## Screening crystals that contain tungsten by mean nearest-neighbour distance

Among 13 crystals that contain tungsten, we look for a mean nearest-neighbour distance of 2.1056 Å with a tolerance of 0.0400 Å. The mean nearest-neighbour distance of each candidate is calculated with PBE in CP2K, one at a time.

The following table shows each candidate with its known mean atomic mass.

```
candidate         mean atomic mass (u)
TiWSiC (R3m)                      68.0
WPO5 (Pnma)                       42.1
TiAlWMo (F-43m)                   88.7
Ta2WMo2 (I4mm)                   147.5
WSbO5 (Pnma)                      55.1
WC (WC type)                      97.9
W4N3 (I4/mmm)                    111.1
W4BS (I-4m2)                     129.7
TaNb3WC5 (R3m)                    70.4
W2MoS6O3 (Cmmm)                   58.7
VW3Si4Ge4 (Imm2)                  83.8
TaWC2 (Imm2)                      97.2
W3MoO12 (P4mm)                    52.5
```

Earlier results for crystals that contain tungsten show that those with a higher mean atomic mass mostly have a larger mean nearest-neighbour distance. This rule guides the choice of the next candidate.

The first candidate is VW3Si4Ge4. Its mean nearest-neighbour distance comes out as 2.6263 Å.

The value exceeds the target, so a crystal with a lower mean atomic mass comes next. For WPO5, with 42.1 u, the result is 1.6306 Å.

Linear estimate from the last two results: mean atomic mass about 62.0 u. The nearest remaining candidate, W2MoS6O3 at 58.7 u, gives 2.1269 Å.

This crystal meets the target of 2.1056 Å within the tolerance. The search ends here, after three runs.